This section locates, by r2SCAN calculations in VASP 6.6.1, the pressure for which the lattice parameter c of Pd2Pt2Si3Ge (Pm) equals 6.0265 Å within 0.0080 Å. Calculations are available only at 0, 5, 10, 15 and 20 GPa.

Starting at 15 GPa, we obtain 5.9467 Å. It is known that pressure usually shortens the lattice parameters. As the result was too low, the search moved to 10 GPa and obtained 5.9826 Å.

Drawing a straight line through the last two results gives about 3.9 GPa for the target. At 5 GPa, the nearest setting available, the result is 6.0251 Å. The target of 6.0265 Å is thus met within the tolerance, and the search stops here.